The aim is the strain along [001] under uniaxial stress at which ZrHf2Ti3H6 (Pm) has a density of 7.28 g/cm³, within 0.01 g/cm³. Runs with SevenNet-0 in SevenNet are used to find it. The available settings are limited to -1.2, 0, +1.2 and +2.4 %.

Starting at 0 % gives a value of 7.26 g/cm³.

So far the value was too low. The next setting, -1.2 %, lies on the side indicated by the fact that stretching a crystal usually lowers its density. Its result was 7.28 g/cm³.

This is within the tolerance. The search ends after two runs.